### Which of the indium-doped crystals has the wanted substitution energy?

Which of 11 indium-doped crystals has a substitution energy of 3.538 eV, within 0.200 eV? We calculate the substitution energy for one candidate at a time with PBEsol in VASP.

The table below gives the change in volume per atom for each candidate, as obtained in earlier calculations.

\begin{tabular}{lrrr}
\hline
candidate & crystal structure & defect & change in volume (\%) \\
\hline
MgZnSiO4 & I2\_12\_12\_1 & In-doped, cell of 28 atoms & 3.815 \\
CdSnAs2 & R-3m & In-doped, cell of 28 atoms & -0.170 \\
ZrHf3O8 & Pmm2 & In-doped, cell of 24 atoms & 1.676 \\
Mg3CdO4 & Amm2 & In-doped, cell of 32 atoms & 0.353 \\
Sn2PbC3 & P3m1 & In-doped, cell of 24 atoms & 0.204 \\
AlN & wurtzite & In-doped, cell of 36 atoms & 2.349 \\
WSiC2 & P3m1 & In-doped, cell of 32 atoms & 1.887 \\
Sr2CuAsO6 & Fm-3m & In-doped, cell of 40 atoms & 3.133 \\
GaP & wurtzite & In-doped, cell of 36 atoms & 1.360 \\
Hg2TeSe & R3m & In-doped, cell of 28 atoms & 0.695 \\
Al2AsP & R3m & In-doped, cell of 28 atoms & 1.458 \\
\hline
\end{tabular}

Within indium-doped crystals, earlier results show the changes in volume per atom and substitution energies mostly rising together, with a larger change in volume per atom usually meaning a higher substitution energy. This is what guides our choice.

Starting with In-doped Mg3CdO4, we get -0.280 eV. The value is too low. In-doped AlN has a larger change in volume per atom, namely 2.349 %, so it comes next, giving 3.502 eV. Its value matches the target of 3.538 eV within the tolerance, so this is the crystal the search was meant to find.